Target for this series: a volume per atom of 27.1 Å³ for AlAgTe2 (I-42d), within 0.3 Å³, by adjusting the share of Te replaced by Se. Calculations are done with PBEsol in GPAW. The accessible settings are limited to 0, 50, 75 and 100 %, and the answer is therefore confined to these values.

At 100 %, the result was 24.1 Å³. Because the first run was made at the extreme setting and its result was too low, the search can proceed in one direction only. The run at 75 % followed and gave 25.4 Å³. According to a linear estimate based on the last two runs, the target lies at about 42 %. The nearest possible setting is 50 %, and it gave 26.9 Å³. The target is thus met within the tolerance, and the search concludes.